Screening films that contain titanium by density of states near the Fermi level: a guide for beginners

Suppose we need a crystal with a density of states near the Fermi level of 1.136 states/eV per atom, within 0.030 states/eV per atom, and we have 13 films that contain titanium to choose from. The density of states near the Fermi level is calculated with PBE in Quantum ESPRESSO, one candidate at a time. The mean nearest-neighbour distance of each candidate is already known from earlier calculations, and the table below lists it.

```
candidate	crystal structure	film	mean nearest-neighbour distance (Å)
TiIn(11-20)	WC type	7.7 Å	2.8223
TiMoSi4(110)	F222	6.1 Å	2.4479
Ti5CN4(010)	Immm	4.3 Å	2.0599
Ti3CN2(10-10)	P-3m1	10.5 Å	2.0201
TiCrSe2(10-10)	P-3m1	12.7 Å	2.5633
TiTaO4(010)	Cmmm	13.6 Å	1.9784
TiTaW2(010)	Cmm2	4.6 Å	2.6464
TiCu2Mo(100)	Pmn2_1	6.6 Å	2.5117
Ti2NbN3(100)	C2/m	12.9 Å	2.0720
TiMo5(100)	P2/m	11.0 Å	2.6134
TiGe2(001)	Fddd	4.4 Å	2.5988
TiN(001)	rock salt	12.8 Å	2.0762
Zr3Ti2C5(010)	C2/m	6.9 Å	2.2131
```

Earlier results for films that contain titanium show that those with a larger mean nearest-neighbour distance mostly have a higher density of states near the Fermi level as well, and we can use this to guide our choice.

The first candidate is TiGe2(001), and the calculation gives a density of states near the Fermi level of 0.622 states/eV per atom. That falls short of the target, so we move to a larger mean nearest-neighbour distance and calculate TiIn(11-20) (2.8223 Å). The result is 1.141 states/eV per atom. This crystal therefore meets the target of 1.136 states/eV per atom within the tolerance, and the search stops after two runs.